Question: which of the 8 crystals that contain niobium reaches an elastic constant C11 of 521 GPa, within 10 GPa? It is answered by calculating one candidate at a time with PET-MAD-S 1.6 in UPET.

Known formation energies of the candidates, from earlier calculations, are listed below.

```
candidate         formation energy (eV/atom)
HfNbN2 (P4/mmm)                       -1.525
Nb4CN3 (P-3m1)                        -1.181
NbVC (I-4m2)                          -0.430
TaNbS8 (P422)                         -0.702
NbCu (I4_1/amd)                        0.254
Hf2TaNbN4 (P3m1)                      -1.610
ZrNbC2 (P4/mmm)                       -0.855
NbVN2 (P3m1)                          -1.005
```

Earlier results for crystals that contain niobium show that those with a higher formation energy mostly have a lower elastic constant C11. This guides the choice of the next candidate.

1. The first candidate is NbCu, with an elastic constant C11 of 172 GPa.
2. Since the value is too low, the search moves to a lower formation energy. The choice is Nb4CN3 (-1.181 eV/atom), which gives 517 GPa.

The search therefore ends here, after two runs, with the crystal that reaches 521 GPa.